This section reports on a search for the strain along [100] under uniaxial stress at which Ge2SeS (P2_1/m) attains a minimum direct gap of 1.488 eV, with a tolerance of 0.009 eV. All runs use HSE06@PBE in GPAW 26.7.0. All calculations start from structures that had previously been relaxed with rev-vdW-DF2. Runs are possible at -2.4, -1.6, -0.8 and 0 % and at no other settings.

The initial run was made at 0 % and produced 1.613 eV. The first run used the setting at one end of the range, and its value came out too high. That leaves only the settings on one side, so -0.8 % is tried next. It gives 1.550 eV. A straight line through the last two runs reaches the target at about -1.59 %. The nearest available setting is -1.6 %, which gave 1.485 eV. The search is therefore complete, having required three runs in total.